# A search among crystals of four elements for a prescribed mean nearest-neighbour distance

The aim is to identify, from 13 crystals of four elements, a crystal whose mean nearest-neighbour distance equals 2.1667 Å with a tolerance of 0.0200 Å. Candidates are calculated one after another with PBE+U in VASP. For each candidate, the mean atomic mass is available in advance and is shown below.

<table>
<tr><th>candidate</th><th>structure</th><th>mean atomic mass (u)</th></tr>
<tr><td>NaMn2InS4</td><td>I-42m</td><td>47</td></tr>
<tr><td>Mg2ZnCdO4</td><td>P4/mmm</td><td>36</td></tr>
<tr><td>GaInCu2O4</td><td>P-3m1</td><td>47</td></tr>
<tr><td>NaLaTi2O6</td><td>P4/mmm</td><td>35</td></tr>
<tr><td>Al4CdCuO8</td><td>F-43m</td><td>29</td></tr>
<tr><td>BaHfAl2O6</td><td>R32</td><td>47</td></tr>
<tr><td>Ti2Ge3SnO9</td><td>P4/mmm</td><td>38</td></tr>
<tr><td>Zn5HgTe3Se3</td><td>P3m1</td><td>96</td></tr>
<tr><td>HgPb2SeS2</td><td>P3m1</td><td>126</td></tr>
<tr><td>TiSnPb2O6</td><td>Fm-3m</td><td>68</td></tr>
<tr><td>ScAlIn2O4</td><td>P-3m1</td><td>46</td></tr>
<tr><td>Ca2TiTaO6</td><td>P4/mmm</td><td>40</td></tr>
<tr><td>TiTaPb2O6</td><td>P4/mmm</td><td>74</td></tr>
</table>

Earlier results for crystals of four elements indicate that those with a higher mean atomic mass mostly also have a larger mean nearest-neighbour distance, and this trend guides the choice of candidates. GaInCu2O4 is calculated first and gives 1.9178 Å. As this falls short of the target, a crystal with a higher mean atomic mass is chosen next: TiTaPb2O6, with 74 u, which gives 2.1603 Å. This crystal thus satisfies the target, and the search ends after two runs in total.